Using PBEsol in VASP 6.6.1, I calculate the mean nearest-neighbour distance of 16 crystals that contain arsenic one at a time until one reaches 2.7330 Å within 0.0300 Å. The table below lists the mean atomic mass of each candidate, which is already known.

```
candidate           mean atomic mass (u)
V3As (Pm-3n)                        56.9
ZnCoAsBr (R3m)                      69.8
Sr2GaAsN4 (P4mm)                    47.0
AlIn4BAs5P (Cm)                     75.2
CaAs3 (C2/m)                        66.2
Cu3AsS4 (Pmn2_1)                    49.2
AlGa4As3P2 (Cm)                     59.3
Al3SbAs4 (P-43m)                    62.8
AlGa5As3P3 (Pmm2)                   57.8
CsAsF6 (R-3)                        40.2
GaInAs2 (R-3m)                      83.6
Zr5As4 (P6_3/mcm)                   84.0
Lu4As3P (Pm-3m)                    119.5
CsZn4AsP2 (P4/mmm)                  66.4
Zr2As2S (P6_3/mmc)                  72.9
Mg2Ge2SbAs3 (C2)                    67.5
```

Earlier results for crystals that contain arsenic show that those with a higher mean atomic mass mostly have a larger mean nearest-neighbour distance. I use this to choose the next candidate.

The first candidate is AlIn4BAs5P, with a mean nearest-neighbour distance of 2.4011 Å.

That is too low, so I take a crystal with a higher mean atomic mass next: Zr5As4, whose mean atomic mass is 84.0 u. It gives 2.7190 Å.

This crystal meets the target, and I end the search.